Which of 12 crystals that contain silicon has a band gap of 4.9 eV, within 0.2 eV? We calculated the band gap with PBE in CP2K 2026.2, one candidate at a time. Before these calculations, the structures were relaxed with PBEsol.

The table lists the mean atomic mass of each candidate, which was already known.

| candidate | structure | mean atomic mass (u) |
|---|---|---|
| SrLi2SiO4 | P3_121 | 24 |
| Si4GeSnO12 | C2 | 28 |
| Si3C3N8 | Pm | 17 |
| NiPtRu2Si4 | Pm | 71 |
| NbSiSnC | Cm | 63 |
| TiZn2Ni2SiO8 | Imm2 | 32 |
| ZrSi5SnC5 | P3m1 | 34 |
| HfSi5C6 | P3m1 | 33 |
| WMoSi2Ge2 | C2/m | 80 |
| Zr3SiO8 | P2/m | 36 |
| SiGe3 | Cm | 61 |
| Si8GeSn3 | P1 | 54 |

For crystals that contain silicon, earlier results show that the band gap is mostly smaller where the mean atomic mass is higher. The search made use of this.

For Si8GeSn3, the first candidate, the band gap is 0.4 eV. To raise the result, we chose SrLi2SiO4, whose mean atomic mass is lower (24 u). This gives 4.9 eV. The result is within the tolerance, so the search ends with this crystal after two runs.